Our question is simple to state: what biaxial strain in the (010) plane brings the mean nearest-neighbour distance of FeCo2NiB2 (Cm) to 2.117 Å, to within 0.001 Å? Calculations with PET-OMat-S in UPET 0.3.1 will tell us. Runs are available at -2, -1, 0, +1 and +2 % and at no other settings.

Starting at 0 %, the calculation returns 2.122 Å. The value so far is too high. We know that stretching a crystal usually moves its atoms apart, so the next setting to try is -1 %. It gives 2.116 Å. That is within the tolerance, and no further runs are needed.